Selecting among crystals that contain silicon a crystal with a chosen effective hole mass

Our question is which of 12 crystals that contain silicon has an effective hole mass equal to 1.04 mₑ, within a tolerance of 0.10 mₑ. We answer it by calculating one candidate at a time, with PBEsol in CP2K.

Earlier calculations have already given the band gap of every candidate. These values are collected in the following table.

```
candidate,structure,band gap (eV)
Si2GeSnO8,Imm2,2.1
HfSi4C5,I-4,1.7
Ba4Si3GeO12,P1,3.9
HfSiGe2O8,Cmmm,2.0
Zn2SiGeAs4,I-4,0.4
Si2SnPbO8,Pmmm,0.4
Hf2SiSnO8,I-4m2,3.4
SiO2,Pnma,5.7
ZnCu2SiSe2S2,C2,0.6
TiNiSi,half-Heusler,0.8
YTaSiGeO8,I-4m2,3.5
ZrSiO4,P2_12_12,3.0
```

Among crystals that contain silicon, a larger band gap has mostly gone together with a larger effective hole mass in earlier results. This helps us decide which candidate to try next.

1. To begin with, we calculate Si2GeSnO8 and find an effective hole mass of 1.37 mₑ.
2. Since the value is too high, the next candidate should have a smaller band gap. We take HfSi4C5 (1.7 eV) and find 1.24 mₑ.
3. A linear estimate from the last two results suggests a band gap of roughly 1.1 eV. Among those left, TiNiSi is the nearest, at 0.8 eV. Its result is 1.15 mₑ.
4. This is too high, so we next choose a crystal with a smaller band gap: ZnCu2SiSe2S2, whose band gap is 0.6 eV. It gives 0.30 mₑ.

At this point the search has no crystal to propose. With 1.04 mₑ as the goal, the results so far and the rule we followed indicate a band gap between 0.6 eV and 0.8 eV for the wanted crystal. None of the remaining candidates has a value in that range. For reference, the closest result was that of TiNiSi, at 1.15 mₑ.